The aim is to identify which of 14 crystals of space group Cm has a density of 4.3 g/cm³, within 0.2 g/cm³. The density is calculated for one candidate at a time, using MACE-MPA-0 in MACE. The known values of mean atomic mass for the candidates are given below.

| candidate | mean atomic mass (u) |
|---|---|
| Na3LiC2O6 | 16.3 |
| Na3Tl2Ag3Se4 | 93.1 |
| Al2GaInSe6 | 71.2 |
| Si2Ge2SnPb | 87.9 |
| Rb6AlGaO6 | 50.4 |
| Ca2ZnCdO4 | 40.2 |
| YSc3Si6N8O6 | 25.0 |
| CoNiSiS4 | 39.1 |
| La5LuO9 | 67.6 |
| Ir4SiGe3 | 126.9 |
| CaNbVO6 | 31.1 |
| MgHg3Te4 | 142.1 |
| YGa3N4 | 44.3 |
| Si18GeSn | 34.8 |

Previous calculations on crystals of space group Cm show a tendency for the density to be higher when the mean atomic mass is higher. This tendency informs the choice of the next candidate.

The first calculation is carried out for Na3LiC2O6 and yields a density of 2.2 g/cm³.

Since the result falls short of the target, the next candidate should have a higher mean atomic mass. YGa3N4, at 44.3 u, is selected and yields 5.5 g/cm³.

A straight line through the last two results places the target at a mean atomic mass of about 34.1 u. Of the remaining candidates, Si18GeSn comes closest, at 34.8 u, and gives 2.7 g/cm³.

The straight line through the two latest results reaches the target at a mean atomic mass near 40.2 u. Ca2ZnCdO4, whose mean atomic mass of 40.2 u is the closest among those left, gives 4.2 g/cm³.

With this result the search is complete after four runs. The crystal matches 4.3 g/cm³ within the tolerance.